Goal: find one of 11 crystals that contain chlorine with a mean nearest-neighbour distance of 2.0920 Å, within 0.0300 Å. Candidates are calculated one by one with optB88-vdW in CP2K.

The table lists the mean atomic mass of each candidate. These values are already known.

| candidate | structure | mean atomic mass (u) |
|---|---|---|
| CsCdCl3 | cubic perovskite | 70 |
| CsKNaYCl6 | F-43m | 50 |
| BaSnPCl | R3m | 81 |
| AlPd3Pb2Cl2 | Imm2 | 104 |
| Hf2Ti2BrN4Cl3 | Pm | 58 |
| ZrHfBr3Cl5 | P1 | 69 |
| LiAgTcCl6 | R3 | 47 |
| AgAuTcCl6 | R3 | 68 |
| Cd3Br3ClF2 | Fmm2 | 72 |
| Li4NCl | R-3m | 13 |
| Cs2NaSbCl6 | Fm-3m | 62 |

Earlier results for crystals that contain chlorine show that those with a higher mean atomic mass mostly have a larger mean nearest-neighbour distance. This guides the choice.

The search begins with AlPd3Pb2Cl2, which gives 2.6559 Å.

Too high. We pick a candidate with a lower mean atomic mass, Hf2Ti2BrN4Cl3 (58 u). The result is 2.2049 Å.

The last two results give a linear estimate: a mean atomic mass of about 46 u. Of the candidates left, LiAgTcCl6 is closest, at 47 u. It gives 2.4150 Å.

The result for LiAgTcCl6 moved away from the target, against the rule of thumb. So mean atomic mass is not all that counts. The search goes on. As the value is above the target, Li4NCl is chosen next for its lower mean atomic mass of 13 u, and it gives 2.0770 Å.

This is the crystal the search looked for.